This section describes a search among 12 crystals of space group P3m1 for an effective electron mass of 0.8 mₑ, with a tolerance of 0.1 mₑ. Calculations are performed with PBE in CP2K 2026.2, one candidate at a time. Prior to these calculations, all structures were relaxed with PBEsol.

The following table lists the band gap of every candidate, as known from earlier calculations.

\begin{tabular}{lr}
\hline
candidate & band gap (eV) \\
\hline
Sc6AlGaN8 & 0.91 \\
Ti2SiPbO8 & 1.87 \\
ZnSnSe2 & 0.32 \\
Mg3ZnO4 & 2.12 \\
LaScO3 & 3.57 \\
Hf2SiPbO8 & 1.50 \\
GaBPN & 0.53 \\
La3ScO6 & 3.41 \\
Al7InN8 & 1.49 \\
Zn5PbS6 & 0.52 \\
Cd6Te5Se & 0.48 \\
Al2InAsP2 & 0.82 \\
\hline
\end{tabular}

Earlier results for crystals of space group P3m1 show that those with a larger band gap mostly have a larger effective electron mass. This is used to guide the choice of candidates. A first calculation is made for Hf2SiPbO8, yielding 0.6 mₑ. A larger band gap is sought in the next candidate because the last result lies below the target. This leads to Ti2SiPbO8, with 1.87 eV, which gives 0.8 mₑ. With this result inside the tolerance, the crystal is identified as the one sought, after two runs.